For 12 crystals of three elements, the question is which one has a formation energy of -1.295 eV/atom, give or take 0.100 eV/atom. The formation energy of each candidate is calculated in turn with LDA in VASP.

Listed below is the volume per atom of the candidates, as found in earlier calculations.

\begin{tabular}{lrr}
\hline
candidate & structure & volume per atom (Å³) \\
\hline
TiWO4 & I-4m2 & 10.6 \\
AlInS3 & P6\_3/mmc & 20.0 \\
TiVO4 & P2\_1/c & 9.8 \\
Ga7InSb8 & P3m1 & 28.5 \\
GaIn6P7 & R3 & 24.0 \\
MoGeO4 & Cmmm & 10.0 \\
Al2PdSi2 & P-3m1 & 16.6 \\
LaCuO2 & R-3m & 17.3 \\
ThCo2H2 & P6/mmm & 10.6 \\
LiInO & P4/mmm & 12.7 \\
MnGeO4 & Cmmm & 9.1 \\
CdSiAs2 & P3m1 & 23.8 \\
\hline
\end{tabular}

Earlier results for crystals of three elements show that those with a larger volume per atom mostly have a higher formation energy. This guides the choice of candidates. Starting with MoGeO4, the calculation gives -2.144 eV/atom. Since the value is below the target, a candidate with a larger volume per atom is chosen: Al2PdSi2, at 16.6 Å³. Its result is -0.099 eV/atom. The last two results, joined by a straight line, point to a volume per atom near 12.7 Å³. Next is LiInO, whose volume per atom of 12.7 Å³ is the closest remaining. The result is -1.359 eV/atom. That makes it the crystal sought, and the search stops after three runs.